## Locating a crystal of a given ionisation energy among films with (001) faces that contain sulfur

We ask which of 11 films with (001) faces that contain sulfur has an ionisation energy of 6.427 eV, within 0.080 eV, and calculate the ionisation energy one candidate at a time with PBEsol in VASP 6.6.1.

From earlier calculations, the mean nearest-neighbour distance of each candidate is known:

| candidate | crystal structure | film | mean nearest-neighbour distance (Å) |
|---|---|---|---|
| Na2S(001) | Pnma | 16.6 Å | 2.7282 |
| KSbS2(001) | C2/c | 14.6 Å | 2.6093 |
| CaS(001) | rock salt | 11.3 Å | 2.7903 |
| PbS(001) | rock salt | 8.8 Å | 2.8542 |
| MgS(001) | rock salt | 10.4 Å | 2.5467 |
| K3SbS4(001) | I-43m | 7.7 Å | 2.6390 |
| HfSO(001) | P2_13 | 5.7 Å | 2.0920 |
| AlGaS3(001) | C2/m | 13.5 Å | 2.2620 |
| ZnS(001) | P4_2/mnm | 3.8 Å | 2.1900 |
| OsS2(001) | Pa-3 | 8.4 Å | 2.2395 |
| V4GaS8(001) | F-43m | 4.8 Å | 2.2668 |

Among films with (001) faces that contain sulfur, a larger mean nearest-neighbour distance mostly goes with a lower ionisation energy, according to earlier results. The search uses this to pick the next candidate.

For Na2S(001), the first candidate, we obtain an ionisation energy of 3.941 eV. The value falls short, so we move to ZnS(001), with a smaller mean nearest-neighbour distance of 2.1900 Å. It returns 6.476 eV. With this result the search finds its crystal and stops after two runs.